Among 9 crystals with the rock-salt structure, the search looks for a bulk modulus of 282.42 GPa, within 8.00 GPa. Each candidate receives its own calculation with PBE+rVV10L in VASP 6.6.1. Earlier calculations give the mean nearest-neighbour distance of each candidate, as the following table lists.

| candidate | mean nearest-neighbour distance (Å) |
|---|---|
| TiN | 2.12 |
| ScN | 2.25 |
| SnAs | 2.89 |
| AlN | 2.03 |
| InAs | 2.86 |
| SnP | 2.78 |
| InN | 2.35 |
| SnC | 2.39 |
| SnSb | 3.08 |

In earlier results for crystals with the rock-salt structure, the bulk modulus is mostly lower when the mean nearest-neighbour distance is larger. The candidates are chosen with this in mind.

The search starts with SnSb, whose bulk modulus comes out at 55.47 GPa.

That is too low, so the next candidate has a smaller mean nearest-neighbour distance: TiN, with a mean nearest-neighbour distance of 2.12 Å. It gives 286.91 GPa.

This matches the target of 282.42 GPa, and the search ends after two runs.